### Finding the biaxial strain in its plane that gives SbI3 (single layer) the wanted minimum optical phonon frequency

At which biaxial strain in its plane does the minimum optical phonon frequency of SbI3 (single layer) reach 31.21 cm⁻¹, within 0.20 cm⁻¹? We answer this with r2SCAN calculations in VASP 6.6.1. We can run the calculations only at -1.6, -0.8, 0, +0.8 and +1.6 %.

Our first run uses +1.6 % and returns 13.48 cm⁻¹.

We begin at the edge of the range and get a value that is too low. This leaves one direction open, so we continue with 0 % and obtain 27.30 cm⁻¹.

From the last two runs, a linear estimate gives about −0.45 %. The nearest setting we can use is −0.8 %, and it gives 30.75 cm⁻¹.

The direction is right but the step falls short. A run at −1.6 % gives 31.32 cm⁻¹.

With this result inside the tolerance, the search is complete.

Exactly 31.21 cm⁻¹ would come at about −1.446 %, by interpolation between the runs.